## Tuning the density of HfTi3Si4 (Pmmm) through the biaxial strain in the (001) plane

We look for the biaxial strain in the (001) plane that gives HfTi3Si4 (Pmmm) a density of 5.670 g/cm³, within 0.010 g/cm³, using r2SCAN calculations in VASP. The available runs cover 0, +1.5, +3 and +4.5 % and nothing in between.

The first run, at 0 %, gives 5.948 g/cm³. So far the result is too high, and stretching a crystal usually lowers its density. That points the search toward +3 %, where the value becomes 5.756 g/cm³. The last two results, joined by a straight line, suggest about +4.3 %. At +4.5 %, the nearest setting on offer, the value is 5.670 g/cm³. This lies close enough to the target to end the search.